The question here is what biaxial strain in the (100) plane brings the minimum direct gap of Al3GaB2P6 (Cm) to 0.591 eV, within 0.010 eV. Runs with PBE in VASP are used to find it. The data set contains runs for -4.5, -3, -1.5 and 0 %, and for no other settings.

The first setting tried is 0 %, and the result is 0.708 eV.

The first run used a setting at one end of the available range, and its value came out too high. Only settings on one side of it remain, so the next run uses -1.5 %. It gives 0.669 eV.

The last two runs define a straight line that meets the target at about -4.5 %. The nearest setting available is -4.5 %, where the calculation gives 0.435 eV.

Drawing a straight line through the last two results puts the target near -2.5 %. The closest setting that can be used is -3 %, and it gives 0.594 eV.

Since this falls within the tolerance, the search is complete.